### Search of crystals of space group I-42d for a given maximum zone-centre phonon frequency without LO shift

Goal: among 13 crystals of space group I-42d, find one with a maximum zone-centre phonon frequency without LO shift of 350 cm⁻¹, within 10 cm⁻¹. Maximum zone-centre phonon frequency without LO shift is calculated one candidate at a time with PET-OMat-S in UPET. Volume per atom of the candidates, from earlier calculations:

\begin{tabular}{lr}
\hline
candidate & volume per atom (Å³) \\
\hline
MgSnAs2 & 28.625 \\
GeS2 & 25.569 \\
KMnO2 & 15.916 \\
AlAuTe2 & 30.892 \\
MgSiAs2 & 24.113 \\
LiAlS2 & 20.100 \\
LiGaS2 & 20.463 \\
InAgSe2 & 28.979 \\
ZnGeN2 & 11.721 \\
CdSnAs2 & 29.604 \\
LiInS2 & 23.330 \\
CuPbP2 & 22.841 \\
CdGeAs2 & 26.420 \\
\hline
\end{tabular}

Earlier results on crystals of space group I-42d show a trend: where volume per atom is larger, maximum zone-centre phonon frequency without LO shift is mostly lower. Candidates are chosen with this in mind. ZnGeN2 is run first and gives 713 cm⁻¹. Result too high. Next candidate CdGeAs2, volume per atom 26.420 Å³, larger than before. Result 246 cm⁻¹. Linear estimate: volume per atom near 23.147 Å³. LiInS2, at 23.330 Å³, is nearest among those left and gives 357 cm⁻¹. The result is close enough to 350 cm⁻¹, so this crystal is the one. Search finished.